The electron affinity of single layers and the choice of a candidate

One at a time, candidates from 12 single layers are calculated with PBEsol in PySCF 2.15.1 until one shows an electron affinity of 4.528 eV, within 0.050 eV. Relaxation of the crystal structures had been done with r2SCAN before the present calculations.

For each candidate the band gap is already known from earlier work of this kind and appears in the table that follows.

```
candidate      band gap (eV)
BiSbTe2Se               0.67
Hf4Te3SeS4              0.16
Pt2SnS6                 1.55
Pd2Pt2TeSe4S3           1.30
Sb2AsPO8                3.70
Hf2TeSeS2               0.46
Sb2AsPSe8               0.51
HfSnS4                  0.30
Sb2AsPS8                0.90
WTe2                    1.02
Pt2SnTe6                0.36
Pt2SnSe6                1.06
```

Among single layers, a larger band gap has mostly gone together with a smaller electron affinity in earlier results, and the choice of candidates follows this trend.

The search starts with HfSnS4, which gives 6.436 eV.

To bring the value down, a crystal with a larger band gap is needed. Pt2SnS6, with 1.55 eV, gives 4.548 eV.

This crystal is therefore the one sought, and the search ends.